## Tuning the minimum direct gap of AlN (rock salt) by pressure

This exercise finds the pressure giving AlN (rock salt) a minimum direct gap of 6.703 eV, within 0.020 eV. All runs are r2SCAN calculations in the unnamed plane-wave code. The calculations can be set up for the following settings and no others: 0, 1.5, 3 and 6 GPa.

The first run, at 0 GPa, gives 6.555 eV. The first result, taken at an end of the range, was too low. This leaves only one direction open. Running with 1.5 GPa gives 6.636 eV. The last two runs define a line that meets the target near 2.7 GPa. Running at 3 GPa, the nearest setting, gives 6.716 eV. The deviation from the target of 6.703 eV is within the tolerance, so no further runs are needed.